# Search over uniaxial strain along x for a wanted volume per atom of PbTe (zinc blende)

This workflow looks for the uniaxial strain along x that brings the volume per atom of PbTe (zinc blende) to 48.5 Å³, allowing a deviation of 0.1 Å³, and answers the question with r2SCAN calculations in the unnamed code. Runs are possible only at the following settings: -1.35, 0, +0.28 and +5.22 %.

Starting at 0 %, the workflow obtains 48.3 Å³.

The value obtained so far is too low. Because stretching a crystal usually gives it more volume, the search moves to +0.28 %, which gives 48.5 Å³.

With this, the target of 48.5 Å³ is met within the tolerance, and no further runs are needed.